## Crystals that contain potassium: search by maximum zone-centre phonon frequency without LO shift

Target: a maximum zone-centre phonon frequency without LO shift of 739.9 cm⁻¹ ± 10.0 cm⁻¹, among 12 crystals that contain potassium. Each maximum zone-centre phonon frequency without LO shift is calculated individually with MACE-MPA-0 in MACE. The table lists the bulk modulus of each candidate, taken from earlier calculations.

| candidate | structure | bulk modulus (GPa) |
|---|---|---|
| KYCo2O6 | P4/mmm | 142.4 |
| KZn4SbO3 | P-6m2 | 51.6 |
| K2TaVO6 | P4/mmm | 175.0 |
| KYMgN2 | P-4m2 | 43.3 |
| KNbO3 | cubic perovskite | 159.1 |
| KSrTaNbO6 | F-43m | 167.9 |
| KAg2PS4 | I-42m | 33.4 |
| KCeTiO4 | P4/nmm | 84.3 |
| KNbSO2 | P4mm | 63.6 |
| KHgTe | C2/m | 16.4 |
| KLaZrTiO6 | P2/m | 159.2 |
| KRu2BiO6 | P4/mmm | 160.4 |

In earlier results for crystals that contain potassium, the maximum zone-centre phonon frequency without LO shift is mostly higher where the bulk modulus is higher. The search relies on this within these crystals.

First, KYCo2O6 is calculated, giving a maximum zone-centre phonon frequency without LO shift of 501.4 cm⁻¹. That is too low, so a crystal with a higher bulk modulus comes next: KSrTaNbO6, with a bulk modulus of 167.9 GPa. It gives 743.5 cm⁻¹. This crystal meets the target of 739.9 cm⁻¹ within tolerance, so the search stops.